### Finding a crystal with a chosen formation energy among crystals that contain tin

Calculations with PBE+D3(BJ) in GPAW are used to find, among 12 crystals that contain tin, one whose formation energy is −0.43 eV/atom within 0.03 eV/atom. Candidates are taken one at a time. For every candidate, the mean atomic mass is known in advance:

| candidate | mean atomic mass (u) |
|---|---|
| ReSnTe2S2 (P-6m2) | 104.0 |
| WSnSe4 (P-6m2) | 103.1 |
| SnS2 (P6_3mc) | 60.9 |
| AlSn (WC type) | 72.8 |
| GeSn4Se10 (P-3m1) | 89.1 |
| TiSn4S10 (C2/m) | 56.2 |
| VSn2Se5S (Cm) | 79.5 |
| NbSnSe2S2 (P3m1) | 72.3 |
| SiSn3Te8 (P-3m1) | 117.1 |
| W3SnSe4S4 (Pmm2) | 92.9 |
| Mg2SnPbO4 (I4mm) | 54.8 |
| ZrTiSn2Se8 (P2/m) | 84.0 |

For crystals that contain tin, previous results indicate that the mean atomic mass and the formation energy tend to rise together, a higher mean atomic mass mostly accompanying a higher formation energy. The next candidate is chosen with this in mind.

The first candidate is SnS2, with a formation energy of −0.56 eV/atom. This is too low, so the next candidate has a higher mean atomic mass: NbSnSe2S2, with 72.3 u. It gives −0.57 eV/atom. The value for NbSnSe2S2 departs from the target, contrary to expectation from its mean atomic mass. Other factors play a part, and the search proceeds. Since the result falls short of the target, VSn2Se5S is chosen next for its higher mean atomic mass of 79.5 u. Its value is −0.45 eV/atom. This is the crystal sought, as its value is close enough to −0.43 eV/atom.